Among 11 crystals that contain tantalum, one with a shear modulus of 92 GPa (tolerance 6 GPa) is sought. Each candidate is calculated separately, PET-OMAD-S in UPET 0.3.1. The candidates and their mean nearest-neighbour distances, as found in earlier calculations, are as follows.

```
candidate         mean nearest-neighbour distance (Å)
Hf2Ta3V3C8 (Pm)                                  2.12
Ta2Nb2C3N (Cmm2)                                 2.23
Ta2SiC (P4/mmm)                                  2.39
YTaSe4 (P2/c)                                    2.56
TaRh (P4/mmm)                                    2.77
HfTaSi (Fmmm)                                    2.65
TaV4Mo (F-43m)                                   2.61
ZrTa2 (Fmmm)                                     2.81
HfTa2CN2 (P3m1)                                  2.20
ZrTa5C6 (P-3m1)                                  2.23
TaVB4 (Immm)                                     1.95
```

Among crystals that contain tantalum, a larger mean nearest-neighbour distance has mostly gone with a lower shear modulus in earlier results. The search uses this to pick candidates.

1. YTaSe4 is calculated first and gives 23 GPa.
2. The result is too low. Moving to a smaller mean nearest-neighbour distance, Ta2Nb2C3N at 2.23 Å gives 138 GPa.
3. A linear estimate puts the target at a mean nearest-neighbour distance of about 2.36 Å. Ta2SiC comes nearest with 2.39 Å and yields 90 GPa.

That is within the tolerance around the target of 92 GPa, so this crystal is the answer. The search took three runs.